### Looking through crystals that contain germanium for a suitable maximum zone-centre phonon frequency without LO shift

The question here is which of 10 crystals that contain germanium has a maximum zone-centre phonon frequency without LO shift of 605 cm⁻¹, within 20 cm⁻¹. The maximum zone-centre phonon frequency without LO shift is calculated one candidate at a time with PET-OMat-S in UPET 0.3.1. The following table shows the volume per atom of the candidates, which is known from earlier calculations.

| candidate | structure | volume per atom (Å³) |
|---|---|---|
| MgCdGePbO6 | R3 | 12.08 |
| Sc3AlGe | Pm-3m | 25.39 |
| Cd2Ge2AsP3 | C2 | 23.88 |
| HfGeO4 | Cmmm | 11.26 |
| Ru4SiGe | P-6m2 | 13.80 |
| Si3Ge3N8 | R-3m | 9.31 |
| Co2MoGe | Heusler | 12.72 |
| Ge3Sb4 | P6_3/m | 34.05 |
| GdNi2Ge2 | I4/mmm | 16.45 |
| Hf2V2SiGe | P4mm | 16.33 |

Among crystals that contain germanium, the maximum zone-centre phonon frequency without LO shift has mostly been found to decrease as the volume per atom becomes larger in earlier results, so this helped decide which candidate to try next. The first candidate is GdNi2Ge2, and its maximum zone-centre phonon frequency without LO shift comes out as 248 cm⁻¹. Since the result is below the target, a crystal with a smaller volume per atom is chosen next. This is HfGeO4, whose volume per atom is 11.26 Å³, and it gives 772 cm⁻¹. A straight line through the two latest results points to a volume per atom near 12.91 Å³. The remaining candidate closest to this is Co2MoGe (12.72 Å³). The calculation yields 190 cm⁻¹. The result lies below the target, so MgCdGePbO6 is tried next, as its volume per atom is smaller (12.08 Å³). It gives 599 cm⁻¹. The result is within the tolerance, which means this crystal is the answer, found after four runs.